Crystals of space group Pm-3m that contain carbon: locating a target volume per atom

Given 10 crystals of space group Pm-3m that contain carbon, we look for one whose volume per atom equals 12.80 Å³ within 0.50 Å³, calculating candidates one by one with PBE in VASP 6.6.1.

The mean atomic mass is already known for each candidate:

| candidate | mean atomic mass (u) |
|---|---|
| Gd3TiC | 106.33 |
| ZrTa3C4 | 85.26 |
| TaMo3C4 | 64.61 |
| V3WC4 | 48.09 |
| Mn3GaC | 49.31 |
| Mn3AlC | 40.76 |
| Mn3InC | 58.33 |
| Cu3HgC | 80.65 |
| ScCo3C | 46.75 |
| Gd3SnC | 120.49 |

The choice is guided by a trend seen in earlier results for crystals of space group Pm-3m that contain carbon: a higher mean atomic mass mostly comes with a larger volume per atom. The first run concerns Gd3TiC and gives 25.10 Å³. This result is too high. A crystal with a lower mean atomic mass is tried next. That is V3WC4, with a mean atomic mass of 48.09 u. It gives 9.44 Å³. A straight line through the last two results puts the target at a mean atomic mass of about 60.59 u. Of the remaining candidates, Mn3InC comes nearest (58.33 u). It gives 12.26 Å³. From the last two results, a linear estimate gives a mean atomic mass of roughly 60.29 u. Among the candidates left, TaMo3C4 is nearest with 64.61 u. The result is 10.63 Å³. This departs from the rule of thumb, since the result for TaMo3C4 moved away from the target. The mean atomic mass is not all that counts. The search continues. To raise the value, the search moves to a higher mean atomic mass and takes Cu3HgC (80.65 u), which gives 12.95 Å³. The condition is satisfied, and the search is complete after five runs.